I wanted to find the share of Cl replaced by F at which LiCl (rock salt) has a Debye temperature of 529.06 K (tolerance 20.00 K), so I ran VASP with PBEsol at several settings. Any run I do has to be at one of 0, 25, 50, 75 and 100 %, as no other settings are possible.

At 75 %, the first result was 596.04 K.

Since the value was too high and one run says nothing about the direction, I checked 50 % too and found 515.54 K.

This is close enough to 529.06 K, and the search ended with that run.